One candidate at a time, PBEsol+D3 calculations in GPAW give the density of 11 crystals of two elements, until one reaches 5.342 g/cm³ within 0.500 g/cm³.

Each candidate's mean atomic mass is available in advance and appears in the table below.

<table>
<tr><th>candidate</th><th>structure</th><th>mean atomic mass (u)</th></tr>
<tr><td>InAg3</td><td>Cu3Au type</td><td>109.6</td></tr>
<tr><td>CrN</td><td>zinc blende</td><td>33.0</td></tr>
<tr><td>PtMo</td><td>WC type</td><td>145.5</td></tr>
<tr><td>AlCu</td><td>CsCl type</td><td>45.3</td></tr>
<tr><td>TaN</td><td>rock salt</td><td>97.5</td></tr>
<tr><td>WMo</td><td>Cmmm</td><td>139.9</td></tr>
<tr><td>MgO2</td><td>R-3m</td><td>18.8</td></tr>
<tr><td>Nb3In</td><td>Pm-3n</td><td>98.4</td></tr>
<tr><td>TiAu</td><td>P4/nmm</td><td>122.4</td></tr>
<tr><td>Li2S</td><td>antifluorite</td><td>15.3</td></tr>
<tr><td>HfC</td><td>NiAs type</td><td>95.3</td></tr>
</table>

Among crystals of two elements, a higher mean atomic mass mostly goes with a higher density, according to earlier results. This guides the choice of candidates. Calculation of AlCu comes first and gives 5.965 g/cm³. With the value too high, CrN follows, with a lower mean atomic mass of 33.0 u. It yields 5.352 g/cm³. The value meets the target 5.342 g/cm³ within the tolerance, so this crystal is the result of the search.